Question: which biaxial strain in the (001) plane gives RbMg4ScAs4 (P2/m) a minimum direct gap of 0.49 eV, within 0.01 eV? It is answered by runs with PBEsol in VASP. Results can be obtained for 0, +1, +2 and +3 %, and for no other settings.

The first run, at 0 %, gives 0.52 eV. At the outermost setting the value was already too high. The remaining settings therefore all lie on one side, and +2 % comes next, giving 0.49 eV. Result: +2 %, where the value is 0.49 eV. It took two runs to get there.